Task: find the biaxial strain in the (0001) plane that gives Ag (hcp) a volume per atom of 17.196 Å³, within 0.020 Å³. The answer comes from EAM calculations done in LAMMPS 22 Jul 2025. Only -0.5, 0, +0.5 and +1 % are possible as settings for the runs.

The first setting is 0 %, and it gives 17.099 Å³. So far the result is too low. It is known that stretching a crystal usually gives it more volume. This points to +0.5 % as the next setting, which gives 17.207 Å³. This is within the tolerance. The search is complete. By interpolation, the setting for exactly 17.196 Å³ is about +0.449 %.